# Searching among crystals of four elements for a prescribed volume per atom

Which of 12 crystals of four elements has a volume per atom of 29.08 Å³, within 0.60 Å³, is examined here with r2SCAN+D3(BJ) in VASP 6.6.1, the volume per atom being calculated for one candidate at a time.

The following table gives the mean atomic mass of every candidate, which is known in advance.

| candidate | mean atomic mass (u) |
|---|---|
| Nb2Mo2SeS7 (P3m1) | 56.76 |
| NbPtSe2S2 (P-6m2) | 85.01 |
| SrHg2SnO5 (P3m1) | 76.39 |
| NbWSe2S2 (P3m1) | 83.13 |
| TiPtSe3S (P3m1) | 85.32 |
| MgHg2SnO5 (P3m1) | 69.35 |
| Bi6Te3Se2S4 (Cm) | 128.19 |
| CuH4Cl2O2 (Pmna) | 18.94 |
| CaHg2SnO5 (P3m1) | 71.11 |
| Hf3Te2Se2S2 (C2/m) | 112.53 |
| K4Ga4Se7S (P3m1) | 63.76 |
| Nb2W2SeS7 (Pm) | 71.41 |

Among crystals of four elements, a higher mean atomic mass has been found in earlier results to go mostly with a larger volume per atom, and the selection was guided accordingly.

The search is begun with Nb2Mo2SeS7, giving 18.93 Å³. This result is too low, so a crystal with a higher mean atomic mass is taken next: Hf3Te2Se2S2, with a mean atomic mass of 112.53 u. It gives 26.36 Å³. The result lies below the target. Accordingly, Bi6Te3Se2S4, whose mean atomic mass of 128.19 u is higher, is calculated next and gives 29.57 Å³. The target of 29.08 Å³ is reached within the tolerance, and the search was completed after three runs with this crystal.